# Crystals of space group C222_1 that contain oxygen: selection by minimum direct gap

The minimum direct gap of 16 crystals of space group C222_1 that contain oxygen is calculated one by one with PBEsol (VASP) until one reaches 1.604 eV within 0.200 eV.

From earlier calculations, volume per atom is already available for each candidate:

\begin{tabular}{lr}
\hline
candidate & volume per atom (Å³) \\
\hline
LaP3O9 & 13.915 \\
TaAl3O7 & 10.024 \\
SnSiO4 & 16.244 \\
Li2BeSiO4 & 9.072 \\
GeO2 & 16.319 \\
LaN3O9 & 16.284 \\
Na2MgSiO4 & 12.940 \\
Lu3TaO7 & 12.678 \\
LaSb3O9 & 17.561 \\
Sc3TaO7 & 11.558 \\
BaTiO3 & 13.028 \\
SnO2 & 22.562 \\
NaLiAl2O4 & 11.607 \\
Na2ZnGeO4 & 13.542 \\
CO2 & 7.909 \\
Na2CdSiO4 & 14.236 \\
\hline
\end{tabular}

The choice of candidates relies on earlier results for crystals of space group C222_1 that contain oxygen, in which a larger volume per atom has mostly come with a smaller minimum direct gap.

Na2MgSiO4 first. Result 3.658 eV.

Above target, so larger volume per atom next: LaSb3O9, volume per atom 17.561 Å³, gives 1.627 eV.

This crystal fits. No further candidates checked.